The aim was to find, among 11 crystals that contain indium, a crystal with a mean nearest-neighbour distance of 3.2056 Å within 0.0500 Å. Calculations used PBE in GPAW 26.7.0, one candidate after another.

The known mean atomic mass of every candidate is listed below.

| candidate | mean atomic mass (u) |
|---|---|
| InCu2 (P6_3/mmc) | 80.64 |
| Lu2In3Sn3 (Pmm2) | 131.32 |
| BaSrIn4Bi4 (P-3m1) | 152.01 |
| ScZr3GaIn (P3m1) | 83.86 |
| In2TeS2 (I4/mmm) | 84.27 |
| GaInTeSe (Ima2) | 97.78 |
| Be2InN2Cl (P-6m2) | 32.72 |
| NaInF4 (R-3m) | 35.63 |
| NbInC2 (P6_3mc) | 57.94 |
| GaIn7 (Cmmm) | 109.18 |
| Nb3In (Pm-3n) | 98.38 |

For crystals that contain indium, earlier results show that the mean nearest-neighbour distance is mostly larger where the mean atomic mass is higher. The search made use of this.

The first candidate is GaInTeSe. Its mean nearest-neighbour distance is 2.7282 Å.

The value is too low. The next candidate, Lu2In3Sn3, has a higher mean atomic mass of 131.32 u and gives 3.2262 Å.

Its value matches 3.2056 Å within the tolerance, so this crystal is the one we looked for.